At which pressure does the lattice parameter a of CrMo3CN3 (Pm) reach 5.5229 Å, to within 0.0020 Å? Calculations with PET-MAD-S 1.6 in UPET 0.3.1 are used to find out. A run may be requested at 0, 1.5, 3 and 6 GPa, but not at any other setting.

A first calculation at 1.5 GPa yields 5.5263 Å. The value so far is too high. Since pressure usually shortens the lattice parameters, the next setting to try is 6 GPa, which gives 5.5039 Å.

The results at 1.5 GPa and 6 GPa bracket the target. The next run is therefore at 3 GPa, between them, and yields 5.5187 Å. The search ends without a setting that fits. Between 1.5 GPa and 3 GPa, which sit next to each other among the available settings, the results bracket 5.5229 Å but both miss the tolerance. The nearer one is 1.5 GPa, giving 5.5263 Å, and a straight-line estimate places the target at about 2.2 GPa.